We look for the biaxial strain in the (001) plane that gives Ta2AlGa (Pmmm) a volume per atom of 16.222 Å³, to within 0.030 Å³, using PBEsol in VASP. The setup allows runs at -2.25, -1.5, -0.75 and 0 % and at no other settings.

We start at -1.5 % and get 15.840 Å³. We know that stretching a crystal usually gives it more volume. With the value too low, the next setting is -0.75 %, and it returns 16.020 Å³. We fit a straight line to the last two runs, which hits the target near +0.09 %. The run at 0 %, closest to that, gives 16.206 Å³. That lies close enough to 16.222 Å³, and the search ends after three runs.